# Finding the strain along [110] under uniaxial stress at which CaTiO3 (I4/mcm) reaches a set transverse strain

The task is to find the strain along [110] under uniaxial stress at which CaTiO3 (I4/mcm) has a transverse strain of 0.296 %, within 0.030 %. The runs use HSE06 in the unnamed plane-wave code. Only the following settings are available: -1.5, -0.75, +0.75 and +1.5 %.

To begin, +0.75 % is tried, giving -0.148 %. Next step: -0.75 %, chosen because the value is too low and a crystal that is stretched in one direction usually shrinks across it. This run gives 0.149 %.

A straight line through the last two runs reaches the target at about -1.49 %. The nearest available setting is -1.5 %, which gives 0.300 %. The search therefore ends here, after three runs, with a result close enough to 0.296 %.